We look for a formation energy of -0.729 eV/atom, within 0.100 eV/atom, among 12 crystals of space group P4/mmm. Each candidate gets its own PBE calculation in SIESTA.

We start from earlier calculations of the mean nearest-neighbour distance. The table gives it for every candidate.

```
candidate,mean nearest-neighbour distance (Å)
AgMo3,2.7400
ScZrRu6C2,2.2106
KLaHf2O6,2.2277
Ca2SO,2.6763
K2GaAuI6,3.1107
K2ReCl2F4,2.4844
In3Au,3.1001
Ca2ScNbO6,2.1196
Ti2AuPt,2.8031
SrZr2SnO6,2.2568
CsTi2InO6,2.1082
MgHgS2,2.7276
```

Earlier work on crystals of space group P4/mmm links mean nearest-neighbour distance to formation energy. A larger mean nearest-neighbour distance mostly comes with a higher formation energy. The choice of candidates follows this. First comes SrZr2SnO6. The calculated formation energy is -2.889 eV/atom. The value falls short. A larger mean nearest-neighbour distance should help, so Ti2AuPt (2.8031 Å) is next. It gives -0.625 eV/atom. A straight line through the two latest results hits the target at a mean nearest-neighbour distance of roughly 2.7780 Å. The best match left is AgMo3 with 2.7400 Å. Its value is 0.440 eV/atom. The result for AgMo3 moved away from the target, against the rule of thumb. So the mean nearest-neighbour distance is not all that counts. The search continues. Since the result is too high, the next choice is Ca2SO, with a smaller mean nearest-neighbour distance of 2.6763 Å. The calculation gives -2.413 eV/atom. By a linear estimate, the target corresponds to a mean nearest-neighbour distance of about 2.7139 Å. Among those left, MgHgS2 (2.7276 Å) is closest. The calculation gives -0.790 eV/atom. The result matches the target within the tolerance. The search ends with this crystal after five runs.